### Search for a specific minimum direct gap among crystals that contain gallium

The aim was to find, among 11 crystals that contain gallium, a crystal whose minimum direct gap is 2.7 eV to within 0.1 eV. Each candidate was calculated separately using GLLB-SC in GPAW 26.7.0. The geometries used here come from an earlier relaxation with HSE06.

The candidates and their known mean atomic masses are as follows.

| candidate | structure | mean atomic mass (u) |
|---|---|---|
| Al3GaP4 | Amm2 | 34 |
| Ga2B3N5 | Cm | 24 |
| GaInAsP | Pmm2 | 73 |
| GaInP2 | P3m1 | 62 |
| GaCuSe2 | I-42d | 73 |
| AgGaS2 | I-42d | 60 |
| Ga2Se3 | Cc | 75 |
| NaGa2AgTe4 | I-4 | 98 |
| GaCd2CuS4 | I-42m | 61 |
| AlGa4InN6 | Cmmm | 42 |
| GaCuO2 | R-3m | 41 |

For crystals that contain gallium, previous results indicate that the mean atomic mass and the minimum direct gap tend to move in opposite directions: where the mean atomic mass is higher, the minimum direct gap is mostly smaller. This informs the order of candidates.

The calculation for Ga2B3N5, the first candidate, gives 5.4 eV. That is too high, so the next candidate should have a higher mean atomic mass: GaInAsP, at 73 u. It gave 0.8 eV. A linear estimate from the last two results points to a mean atomic mass near 53 u. The closest remaining candidate is AgGaS2, at 60 u, which gives 2.3 eV. That is too low, so the next candidate should have a lower mean atomic mass: AlGa4InN6, at 42 u. It gave 2.4 eV. Since the result is below the target, I chose a crystal with a lower mean atomic mass, namely Al3GaP4 (34 u), which gave 2.7 eV. The result agrees with 2.7 eV, which identifies this crystal as the one sought.